Among 15 films that contain tellurium, an electron affinity of 3.92 eV, within 0.08 eV, is sought. Each candidate is calculated in turn with HSEsol in VASP. Structures were relaxed beforehand with PBEsol. Values of the band gap, taken from earlier calculations, are listed for all candidates.

```
candidate         crystal structure                   film  band gap (eV)
Sb2TeSeS(010)                P2_1/m                  4.1 Å            2.3
RhAsTe(001)                   P2_13                 15.4 Å            0.6
Ge4SnTe5(010)                    Cm                  8.4 Å            0.9
Ge3TeSeS(010)                    Cm                  5.9 Å            0.9
BaTe(110)                 rock salt                  9.8 Å            2.2
Zn2TeSe(11-20)                 P3m1                  4.1 Å            3.6
MgHgTeSe(11-20)                P3m1                  8.9 Å            2.0
SnPbTeSe(11-20)                 R3m                  8.7 Å            1.1
RbK2In3Te6(101)                   –  8 Å, K at the surface            2.1
PbTe(001)                 rock salt                 16.1 Å            1.1
HgTe(110)               zinc blende                  6.9 Å            1.4
Sc2GeTe2Se2(100)               Imm2                  8.4 Å            1.0
Hg2TeSe(11-20)                  R3m                  6.7 Å            1.3
SrTe(110)                 rock salt                  4.7 Å            3.0
InTe(010)                      C2/m                  4.5 Å            1.3
```

Among films that contain tellurium, those with a larger band gap have mostly had a smaller electron affinity in earlier results, and the search uses this.

First candidate: Hg2TeSe(11-20). Its electron affinity comes out as 4.25 eV.

Too high. Next is a crystal with a larger band gap: HgTe(110), at 1.4 eV. It gives 3.97 eV.

This meets the target within the tolerance, so the search ends here with this crystal.